## Candidates from crystals that contain fluorine with a target shear modulus

Which of 9 crystals that contain fluorine has a shear modulus of 40.97 GPa, within 0.90 GPa? The shear modulus is calculated for one candidate at a time with PBE in the unnamed code.

From earlier calculations, the volume per atom values are as follows.

| candidate | structure | volume per atom (Å³) |
|---|---|---|
| K2MgFeF6 | C2/m | 14.139 |
| NiPtF6 | R-3 | 12.740 |
| RbF | rock salt | 23.679 |
| MnAl2FeF10 | C2/m | 12.465 |
| CoSnPF | P4/mmm | 17.673 |
| GeSn3F8 | C2 | 19.662 |
| Rb4BrClF2 | P4/m | 30.681 |
| Li2BiAsF12 | P-1 | 14.247 |
| ZnPtF6 | R-3 | 13.330 |

In earlier results for crystals that contain fluorine, the shear modulus is mostly lower when the volume per atom is larger. This is used to choose the next candidate.

The first candidate is NiPtF6, with a calculated shear modulus of 28.77 GPa. Too low. The next choice is MnAl2FeF10, whose volume per atom is smaller at 12.465 Å³. It yields 41.15 GPa. This is the crystal sought, and the search ends.